**Finding the pressure that gives KCl (rock salt) a chosen mean nearest-neighbour distance**

We want the mean nearest-neighbour distance of KCl (rock salt) to come to 2.91 Å, within 0.02 Å, and ask which pressure achieves this. The answer comes from PBEsol calculations in Quantum ESPRESSO. We can carry out runs at 0, 2, 4 and 8 GPa and at no other settings.

The search opens with a run at 0 GPa, which gives 3.11 Å. So far the value is too high. Physics gives a clear hint here: pressure usually brings the atoms closer together. Following that hint, we move to 2 GPa and obtain 3.03 Å. The last two points, joined by a straight line, reach the target at about 5.0 GPa. At 4 GPa, the nearest setting, the result is 2.96 Å. Since we are closer but not yet there, the next run goes further, to 8 GPa. It gives 2.88 Å. The search ends without a match. Of the two neighbouring settings 4 GPa and 8 GPa, whose results enclose 2.91 Å, 8 GPa comes closest with 2.88 Å, though still outside the tolerance. If we draw a straight line between the two results, it meets the target at about 6.5 GPa.

Here are all the runs from this section, arranged in the order in which they were performed.

\begin{tabular}{lr}
\hline
pressure (GPa) & mean nearest-neighbour distance (Å) \\
\hline
0 & 3.11 \\
2 & 3.03 \\
4 & 2.96 \\
8 & 2.88 \\
\hline
\end{tabular}